In this example we search for a value of the biaxial strain in the (100) plane. At that value, the in-plane stress of Bi2Se3 (Pnma) should be -0.32 GPa, give or take 0.06 GPa. We use CHGNet 0.3.0+D3(BJ) in the chgnet package for every run. Keep in mind that only a few settings are available. They are -2, -1, +1 and +2 %.

At +2 %, the first calculation yields 0.61 GPa.
The current value is too high. Here the physics helps, since more stretching needs more tensile stress. The next setting is therefore -1 %. It gives -0.28 GPa.
The result is close enough to the target of -0.32 GPa. We can stop the search now.